## Which biaxial strain in the (100) plane gives GeO2 (rutile) the density we want?

For GeO2 (rutile), the aim is a density of 6.213 g/cm³, within 0.008 g/cm³. The question is what biaxial strain in the (100) plane gets there, and rigid-ion Morse calculations in LAMMPS answer it. The calculations can only be run at a fixed set of settings: -0.75, 0, +0.75 and +1.5 %.

A first calculation is made at 0 %. It returns 6.159 g/cm³. The result so far is too low, and physics points the way: stretching a crystal usually lowers its density. Moving accordingly to −0.75 % gives 6.212 g/cm³. With that, the target of 6.213 g/cm³ is met within the tolerance after two runs.